Target for Ta3SiB2 (P-3m1): density of 12.356 g/cm³, tolerance 0.004 g/cm³. The setting varied is strain along [0001] under uniaxial stress. Calculations use LDA in VASP 6.6.1. Only 0, +0.8, +1.6 and +2.4 % are open for calculation.

The starting run, at 0 %, yields 12.384 g/cm³. Current result: too high. Because stretching a crystal usually lowers its density, +0.8 % is the setting to try next. The run gives 12.354 g/cm³. That meets the target of 12.356 g/cm³ within tolerance. Search closed after two runs. Interpolated setting for exactly 12.356 g/cm³: about +0.747 %.